The task is to find the thickness of a film with (10-10) faces at which the ionisation energy of InP (wurtzite) reaches 5.102 eV, within 0.008 eV. Calculations with PBE in SIESTA answer this. Calculations are available only at 3.6, 7.3, 10.9 and 14.5 Å.

A first calculation at 10.9 Å yields 5.039 eV.

This value is too low. One run does not show which way to go. A second run is therefore made at 7.3 Å. It gives 5.097 eV. This is within the tolerance. The search ends here.